Question: for which biaxial strain in the (001) plane is the strain normal to the plane of TiNbSbO6 (P-1) equal to 0.7 %, within 0.1 %? I settle it with calculations at the r2SCAN level in VASP. For the calculations, I am limited to -1, -0.5, +0.5 and +1 %.

A first run at −0.5 % yields 0.3 %.

−1 % is the next setting I try, because the value is too low and a crystal that is stretched in a plane usually gets thinner across it. It yields 0.7 %.

With this I have met the target of 0.7 % after two runs.